Using PBEsol in the unnamed code, I searched for the share of Al replaced by Ga at which the volume per atom of Al2InN3 (Cmc2_1) equals 12.39 Å³, within a tolerance of 0.03 Å³. The calculations can only be carried out at 0, 25, 50, 75 and 100 %, so the answer is limited to these settings.

The calculation at 0 %, the first of the series, gave 11.88 Å³. 50 % was tried next, because the first run, made at the end of the range of settings, gave a value that was too low and left candidates on one side only. It gave 12.23 Å³. A linear estimate based on the last two runs gives about 73 %, so I took the nearest available setting, 75 %. It gave 12.41 Å³. As this is within the tolerance, no further runs were needed. The search took three runs in total.